Dependence of the lattice parameter a of ZrO2 (P4_2/nmc) on share of Zr replaced by Ti

The question addressed is at which share of Zr replaced by Ti the lattice parameter a of ZrO2 (P4_2/nmc) comes to 3.511 Å, within 0.010 Å. It is answered with r2SCAN calculations in the unnamed plane-wave code. Calculations can be carried out at 0, 25, 50, 75 and 100 % and at no other settings.

A first run is made at 0 % and gives 3.601 Å.

25 % was chosen next and gave 3.565 Å. It was selected because the first run, made at an extreme setting, gave a value that was too high, which leaves only the settings on one side.

The direction of the last step was correct, though not sufficient. At 50 %, further along, 3.508 Å is obtained.

This lies within the tolerance of the target, and the search is stopped here.